Goal: a lattice parameter c of 12.282 Å ± 0.006 Å for TaVO5 (P2_1/m), by varying the pressure. Calculations: PBEsol, VASP 6.6.1. Runs can be made at 0, 1.5, 3, 4.5 and 6 GPa only.

A first run at 0 GPa yields 12.394 Å. The current value is too high. As pressure usually shortens the lattice parameters, 1.5 GPa is the setting to try next. It gives 12.371 Å. The last two runs, joined by a straight line, point to about 7.3 GPa. At 6 GPa, the closest available, the result is 12.280 Å. This lies within the tolerance. Done after three runs.

The runs are listed below in the order in which they were made.

\begin{tabular}{lr}
\hline
pressure (GPa) & c (Å) \\
\hline
0 & 12.394 \\
1.5 & 12.371 \\
6 & 12.280 \\
\hline
\end{tabular}